### Searching films that contain antimony for a wanted ionisation energy

Out of 16 films that contain antimony, which one has an ionisation energy of 2.7 eV (within 0.1 eV)? To find out, we calculated the ionisation energy for the candidates one after the other, using PBEsol in VASP.

For each candidate, the mean nearest-neighbour distance is known from previous calculations:

```
candidate           crystal structure                     film  mean nearest-neighbour distance (Å)
Al3In2SbAs4(11-20)                R3m                    4.2 Å                                2.473
CaCuSb(11-20)                P6_3/mmc                    8.8 Å                                2.677
AlGa2Sb3(010)                    Imm2                   13.0 Å                                2.641
Li2TaSbO6(11-20)                  R-3                   10.3 Å                                1.931
AlGaSbAs(11-20)                  P3m1                    8.3 Å                                2.482
In5Sb3As2(110)                      –  12 Å, As at the surface                                2.730
Al5Sb2P3(100)                   I-4m2                    8.1 Å                                2.410
Al6SbAs5(10-10)                  P31m                    6.1 Å                                2.450
Ga3Sb2As(100)                   I-4m2                    8.5 Å                                2.545
LiSbTe2(100)                  P-42_1m                    7.3 Å                                2.740
AlGa3Sb4(010)                      Cm                    8.7 Å                                2.645
NaSbTe2(11-20)                   R-3m                    8.7 Å                                2.901
AlGaInSb3(010)                     Cm                   13.3 Å                                2.675
KMgSb(10-10)                   P6_3mc                    8.3 Å                                2.947
Al5SbAs4(100)                   I-4m2                    4.1 Å                                2.425
Al2SbAs(110)                        –   8 Å, Sb at the surface                                2.481
```

Previous results for films that contain antimony suggest that the mean nearest-neighbour distance and the ionisation energy tend to move in opposite directions: a larger mean nearest-neighbour distance mostly means a lower ionisation energy. We let this guide our choice.

We started with AlGaSbAs(11-20), which gives 5.0 eV. Since this is too high, the next candidate should have a larger mean nearest-neighbour distance. We chose KMgSb(10-10) (2.947 Å) and got 2.6 eV. This crystal fits the target of 2.7 eV, and the search ends after two runs.